Crystals of space group Aea2: search by lattice parameter a

The task is to find, among 11 crystals of space group Aea2, one with a lattice parameter a within 0.02 Å of 4.76 Å. Each candidate requires a separate PBE+U calculation in VASP. Values of mean atomic mass, already known for all candidates, are as follows.

```
candidate   mean atomic mass (u)
Li4NiCuO4                  21.40
SrTa2Cr2O9                 49.82
BaSrFeF6                   43.86
CaNb2Cr2O9                 33.85
NbCr2O6                    32.54
Sr3NbCoO7                  43.89
Sr3VCoO7                   40.39
Ba2Tl2NiO6                 76.19
EuTa2Bi2O9                 76.84
CaV2Bi2O9                  50.28
Sr3TaCoO7                  51.23
```

Among crystals of space group Aea2, a higher mean atomic mass has in earlier results mostly gone with a larger lattice parameter a. The choice of candidates follows this rule.

The first run, on CaNb2Cr2O9, yields 5.48 Å.

Since the value lies above the target, Li4NiCuO4 is chosen for its lower mean atomic mass of 21.40 u. It yields 4.76 Å.

With this result the crystal matches the target of 4.76 Å within the tolerance, and the search stops.